**Identifying a crystal with a specified elastic constant C11 among crystals of space group P-3m1**

Which of 14 crystals of space group P-3m1 has an elastic constant C11 of 170.0 GPa, within 5.0 GPa? Candidates are calculated one at a time with rVV10 in the unnamed plane-wave code.

Values of the mean nearest-neighbour distance from earlier calculations are available for the candidates and are summarised below.

```
candidate    mean nearest-neighbour distance (Å)
ZrTeSe                                     2.812
Nb3SnS8                                    2.517
TaWS4                                      2.469
NbTeSe                                     2.726
NiPtO4                                     1.998
Pt3SnS8                                    2.453
Sc2Ge2Te5                                  2.957
ZrSn3Se8                                   2.766
Sc2Ge2S5                                   2.629
WTeSe                                      2.646
Sc2Ge2Se5                                  2.756
Ge2Sb2Te5                                  3.046
GeBi2Sb2Te7                                3.100
CdGe2Cl6                                   2.706
```

Among crystals of space group P-3m1, a larger mean nearest-neighbour distance has mostly gone together with a lower elastic constant C11 in earlier results, and the choice was made accordingly.

The search begins with ZrSn3Se8, which gives 96.2 GPa. The value is below the target, and Pt3SnS8, with a smaller mean nearest-neighbour distance of 2.453 Å, is tried next. It gives 170.8 GPa. The result matches the target of 170.0 GPa, so this is the crystal sought. The search took two runs.